### Searching crystals that contain calcium for a wanted formation energy

The task is to find a crystal among 9 crystals that contain calcium whose formation energy is -3.22 eV/atom. A deviation of 0.10 eV/atom is allowed. We calculate one candidate after another with PBE in SIESTA 5.4.2.

Earlier calculations give the volume per atom of every candidate. These values are listed below.

```
candidate            volume per atom (Å³)
Ca2CrCl2O2 (I4/mmm)                 17.03
CaFeCoAs2 (I-4m2)                   17.02
Ca2TaRuO6 (P4/mmm)                  12.58
Sr2CaMoO6 (Fm-3m)                   14.33
Ca2TiTaO6 (P4/mmm)                  12.45
Ca2MgGe2Pb (P-4m2)                  28.79
Ca2Ge (P6_3/mmc)                    27.01
Sr3Ca3Hg4 (Amm2)                    31.62
Ca2ZrTiO6 (I4/m)                    12.45
```

The choice is guided by earlier results for crystals that contain calcium. In those, the volume per atom and the formation energy mostly increase together. A larger volume per atom therefore points to a higher formation energy.

First comes Ca2MgGe2Pb. The calculated formation energy is -0.30 eV/atom. We are above the target. Next is Ca2ZrTiO6, with a smaller volume per atom of 12.45 Å³. Its result is -3.29 eV/atom. The value agrees with -3.22 eV/atom within the tolerance. So this crystal is the one we wanted.